The question is which of 13 crystals that contain cadmium has a minimum direct gap of 2.905 eV, within 0.100 eV. The minimum direct gap is calculated with PBEsol in Quantum ESPRESSO 7.5, one candidate at a time. Geometries come from a separate, earlier relaxation with r2SCAN. For all candidates, the mean atomic mass is available beforehand:

\begin{tabular}{lrr}
\hline
candidate & structure & mean atomic mass (u) \\
\hline
HfCdO3 & C2/m & 68 \\
InCdS2Cl & P2/m & 65 \\
Zn2CdHgS4 & Cm & 72 \\
GaCdS2Cl & P2/m & 56 \\
ScCdS2Cl & P2/m & 51 \\
Cd2TeSe & Cm & 108 \\
BaCdPF & P4/nmm & 75 \\
AlCdS2Cl & P2/m & 48 \\
CdF2 & fluorite & 50 \\
YNbCd2O6 & Cc & 50 \\
Cd3HgSe2S2 & Cm & 95 \\
Mg5CdO6 & P4/mmm & 27 \\
CdSnO3 & C2/m & 56 \\
\hline
\end{tabular}

For crystals that contain cadmium, earlier results link a higher mean atomic mass with a smaller minimum direct gap in most cases, which indicates where to look next.

For Cd2TeSe, the first candidate, the result is 0.333 eV. Since the result falls short of the target, the next choice is GaCdS2Cl, whose mean atomic mass of 56 u is lower. It yields 0.676 eV. The next candidate, Mg5CdO6, has a lower mean atomic mass of 27 u, chosen because the last result was too low. Its result is 2.946 eV. With this result the crystal sought is found, and no further candidates are examined.